The question here is which biaxial strain in the plane normal to [001] brings the pressure of SiO2 (rutile) to 9.38 GPa, within 0.50 GPa. We answer it with PBEsol calculations in the unnamed code. Results can be obtained for -3, -2.4, -1.8, -1.2 and −0.6 % and nothing in between.

To begin with, a run at −1.2 % gives 4.49 GPa. Physics gives a clear hint here, since stretching a crystal lowers the pressure in it. As the value so far is too low, the next step is −1.8 %, which yields 6.98 GPa. On a straight line through the last two points, the target sits at about −2.38 %. The closest setting available is −2.4 %, with a result of 9.64 GPa. That is within the tolerance, so the search ends here after three runs.

All of the runs mentioned so far are collected below, in the order they were done.

```
strain (%),pressure (GPa)
-1.2,4.49
-1.8,6.98
-2.4,9.64
```